Finding the pressure that gives LiCd2Ge (F-43m) the wanted mean nearest-neighbour distance

The question here is at which pressure the mean nearest-neighbour distance of LiCd2Ge (F-43m) reaches 2.839 Å, within 0.003 Å. Calculations with PBEsol in Quantum ESPRESSO 7.5 are used to answer it. Only the settings 0, 1.5, 3 and 4.5 GPa can be used for the calculations.

We start at 0 GPa, which gives 2.905 Å. With the result too high, the choice of the next setting follows from the fact that pressure usually brings the atoms closer together. Running 1.5 GPa gives 2.881 Å.

A linear estimate from the last two runs puts the target at about 4.1 GPa. We run the nearest available setting, 4.5 GPa, and get 2.841 Å. With this result inside the tolerance, the search for 2.839 Å is complete after three runs.